For TaNb3C4 (Pmm2), the question is what biaxial strain in the (100) plane gives a volume per atom of 11.36 Å³, within 0.04 Å³. Runs at different settings were calculated in the unnamed code with PBEsol. It should be kept in mind that runs are possible only at 0, +1.2, +2.4 and +3.6 %.

The search starts at +1.2 %, where the result is 11.45 Å³.

The current result is too high. From physics it is known that stretching a crystal usually gives it more volume. Following this, the next run used 0 % and gave 11.25 Å³.

Between 0 % and +1.2 % there are no further settings to try, and the target of 11.36 Å³ lies between their results without either being within the tolerance. The closest result is 11.45 Å³, obtained with +1.2 %. A straight line between the two points crosses the target at about +0.7 %.